Our question concerns P (R-3m): what pressure brings its minimum direct gap to 2.964 eV, give or take 0.100 eV? To find out, we run HSE06+D3 calculations in VASP 6.6.1. Only 0, 2, 4 and 6 GPa are available as settings for the runs, and any answer must be chosen from among them.

A first run at 0 GPa gives a value of 4.098 eV. Since the first run already sat at an end of the range and came out too high, the search can only move the other way. 4 GPa gives 2.393 eV.

A straight line through the last two runs reaches the target at about 2.7 GPa. The nearest available setting is 2 GPa, and it gives 3.030 eV. The result is within the accepted tolerance, so we can stop.

The following table gathers the runs just described, keeping the order in which they were done.

| pressure (GPa) | minimum direct gap (eV) |
|---|---|
| 0 | 4.098 |
| 4 | 2.393 |
| 2 | 3.030 |